Calculations at the PET-OMAD-S level with UPET were used to find the biaxial strain in the (001) plane for which the volume per atom of LuAlGa2O6 (Cm) equals 11.932 Å³ to within 0.050 Å³. The available settings are restricted to -3, -1.5, 0, +1.5 and +3 %.

A first run at 0 % gave 11.410 Å³. The value obtained so far was too low. Since stretching a crystal usually gives it more volume, the search moved to +1.5 %, which gave 11.687 Å³. The target is reached at about +2.8 % according to a straight line through the last two results. At +3 %, the closest available setting, 11.932 Å³ was found. This is within the tolerance, and the search was therefore ended.